I want the strain along [100] under uniaxial stress that brings the volume per atom of FeNi (P4/mmm) to 11.239 Å³, within 0.008 Å³, and I find it through r2SCAN calculations in the unnamed code. Runs are possible at -3, -1.5, 0, +1.5 and +3 %, and at no settings outside this list.

At 0 %, the first calculation yields 11.218 Å³. At this point the result was too low. It is known that stretching a crystal usually gives it more volume, so the next run used +1.5 % and gave 11.239 Å³. That is within the tolerance, so the search stops here.